## Finding the pressure that gives LaGa2Ni (Cmmm) a chosen lattice parameter c

The task is to find the pressure at which the lattice parameter c of LaGa2Ni (Cmmm) reaches 4.02 Å, within 0.01 Å. We answer this with PBEsol calculations in VASP. Runs are limited to 0, 3, 6, 9 and 12 GPa, and no other setting can be chosen.

The first run, at 0 GPa, gives 4.18 Å. The current value is too high. Since pressure usually shortens the lattice parameters, the next setting has to lie on the side that corrects this, which is 6 GPa. It gives 4.09 Å. The linear estimate from the last two runs is about 10.7 GPa, so the next run is at 12 GPa, the nearest available setting. It gives 4.01 Å. With that, the target is reached within the tolerance and the workflow stops.